For La2O3 (P-3m1) I wanted the pressure at which the density reaches 6.52 g/cm³, within 0.02 g/cm³. I searched for it with r2SCAN calculations in the unnamed plane-wave code. The available settings are -2, -1, 0, 0.9, 2.1, 4.5, 9, 15, 22.5 and 30 GPa. No runs are possible between or beyond these values.

I started at 15 GPa, which gave 7.33 g/cm³.

The value so far is too high. Since pressure raises the density, I moved to 0.9 GPa, which gave 6.64 g/cm³.

Following a straight line through the last two runs leads to about −1.55 GPa. The nearest available setting, −2 GPa, gave 6.47 g/cm³.

A linear estimate from the last two runs points to about −1.15 GPa. I used −1 GPa, the closest available setting, and it gave 6.53 g/cm³.

Since this lies within the tolerance, no further runs were needed. The search took four runs in total.

I collect all the runs from this section in the following table, in the order in which they were made.

```
pressure (GPa)  density (g/cm³)
15                         7.33
0.9                        6.64
−2                         6.47
−1                         6.53
```